The question is at which pressure the lattice parameter a of Zr2HfO6 (I4/mmm) reaches 3.5794 Å, within 0.0010 Å. We answer it with r2SCAN calculations in VASP 6.6.1. The set of possible runs is limited to 0, 1.5, 3, 4.5 and 6 GPa.

So first we try 0 GPa. That gives 3.5864 Å. The current value is too high. It is known that pressure usually shortens the lattice parameters. Following that, the next setting is 1.5 GPa, with a result of 3.5797 Å. Since this is within the tolerance of the target value, there is no need for another run.